This search aimed to find, among 13 crystals that contain titanium, one whose exciton binding energy came within 0.030 eV of 0.432 eV. Each candidate was calculated in turn with HSE06+BSE using VASP. Relaxation of the crystal structures had been carried out beforehand with HSE06.

Earlier calculations had provided the refractive index at 589 nm with excitons for every candidate. These values are given in the following table.

```json
[
  {"candidate": "ZrTiO4", "structure": "Pmmm", "refractive index at 589 nm, with excitons": 2.480},
  {"candidate": "HfTiO4", "structure": "I4_1md", "refractive index at 589 nm, with excitons": 2.386},
  {"candidate": "HfTiZn2O6", "structure": "R3", "refractive index at 589 nm, with excitons": 2.224},
  {"candidate": "CaTiO3", "structure": "I4/mcm", "refractive index at 589 nm, with excitons": 2.451},
  {"candidate": "TiSiO4", "structure": "F-43m", "refractive index at 589 nm, with excitons": 1.689},
  {"candidate": "Ba2ZrTiO6", "structure": "Cmcm", "refractive index at 589 nm, with excitons": 2.348},
  {"candidate": "Ba3Zr2TiO9", "structure": "P-3m1", "refractive index at 589 nm, with excitons": 2.343},
  {"candidate": "TiO2", "structure": "Fd-3m", "refractive index at 589 nm, with excitons": 1.937},
  {"candidate": "TiZn2GeO6", "structure": "R3", "refractive index at 589 nm, with excitons": 2.229},
  {"candidate": "Ba2ZrTiO6", "structure": "P4mm", "refractive index at 589 nm, with excitons": 2.274},
  {"candidate": "SrTiO3", "structure": "R-3c", "refractive index at 589 nm, with excitons": 2.524},
  {"candidate": "TiGeO4", "structure": "I-4m2", "refractive index at 589 nm, with excitons": 2.292},
  {"candidate": "MgTi2O5", "structure": "Cmcm", "refractive index at 589 nm, with excitons": 2.303}
]
```

Earlier results for crystals that contain titanium showed that those with a higher refractive index at 589 nm with excitons mostly had a smaller exciton binding energy, and this guided the choice of candidates.

The first candidate was Ba3Zr2TiO9, whose exciton binding energy came out as 0.549 eV. The value exceeded the target, and HfTiO4, whose refractive index at 589 nm with excitons of 2.386 was higher, was calculated next. It gave 0.598 eV. Against the rule of thumb, the result for HfTiO4 lay further from the target than before. The refractive index at 589 nm with excitons therefore did not account for everything, and the search proceeded. As the result lay above the target, CaTiO3 was taken next for its higher refractive index at 589 nm with excitons of 2.451, and it gave 0.473 eV. A straight line through the last two results placed the target at a refractive index at 589 nm with excitons of about 2.472. Of the remaining candidates, ZrTiO4 came nearest, with 2.480, and gave 0.450 eV. It was thus the crystal the search had aimed at, and no further candidates were examined.